At which share of Cu replaced by Ag does the volume per atom of Cu2O (Pn-3m) reach 16.45 Å³, within 0.30 Å³? This is answered by calculations with PBE in VASP 6.6.1. For this question, the available settings are 0, 25, 50, 75 and 100 % only.

The first run, at 25 %, gives 14.74 Å³.

The target is higher than this. A second run, at 75 %, is needed to see in which direction to proceed, and it gives 17.22 Å³.

A straight line through the last two runs reaches the target at about 59 %. The nearest available setting is 50 %, which gives 15.84 Å³.

The target of 16.45 Å³ falls between the results of two adjacent settings, 50 % and 75 %. Both miss the tolerance. The nearer result belongs to 50 % and is 15.84 Å³. On a straight line between the two results, the target is reached at about 61 %.